Searching among crystals of three elements for a chosen Debye temperature

We look for a crystal with a Debye temperature of 563.33 K, within 20.00 K, among 16 crystals of three elements. Each candidate is calculated separately with SevenNet-l3i5+D3(BJ), using SevenNet.

The following table lists the candidates together with their known mean atomic mass.

\begin{tabular}{lrr}
\hline
candidate & structure & mean atomic mass (u) \\
\hline
Mg2GeO4 & P-3m1 & 26.5 \\
MgCd4O5 & R3m & 55.4 \\
Al2AsP & P-4m2 & 40.0 \\
Sc4GaN5 & R-3m & 32.0 \\
LuYO3 & P3m1 & 62.4 \\
Zr3Hf2O10 & R-3m & 52.7 \\
HfGeO4 & Cmmm & 52.5 \\
AlIn2Sb3 & P3m1 & 103.7 \\
ZrHf3O8 & C222 & 62.9 \\
HfRhBi & half-Heusler & 163.5 \\
ScIn3O6 & R3 & 48.5 \\
Ga2SiO5 & Pnnm & 30.9 \\
ZrHfO4 & Cmmm & 55.6 \\
Al5GaN6 & R3 & 24.1 \\
Hf3TiSe8 & P1 & 101.3 \\
YSc4N5 & R-3m & 33.9 \\
\hline
\end{tabular}

Earlier results for crystals of three elements show that those with a higher mean atomic mass mostly have a lower Debye temperature. This trend guides the choice of the next candidate.

Starting with LuYO3, we obtain 331.52 K. To raise the value toward the target, we move to a lower mean atomic mass with Al5GaN6, whose mean atomic mass is 24.1 u. Its result is 821.99 K. Joining the last two results with a straight line points to a mean atomic mass of about 44.3 u. Among those still untried, ScIn3O6 (48.5 u) is nearest, and its result is 448.69 K. A straight line through the last two results puts the target at a mean atomic mass of about 41.0 u. Of the crystals left, Al2AsP comes nearest (40.0 u), and it gives 411.33 K. Against the rule of thumb, Al2AsP gave a value further from the target. The mean atomic mass alone does not decide the outcome, and the search goes on. Since the last result is too low, Mg2GeO4 is chosen next for its lower mean atomic mass of 26.5 u. The calculation gives 599.94 K. A straight line through the last two results puts the target at a mean atomic mass of about 29.1 u. Of the candidates left, Ga2SiO5 (30.9 u) comes nearest, and it gave 562.76 K. This crystal is therefore the one that was looked for, and the search ends here.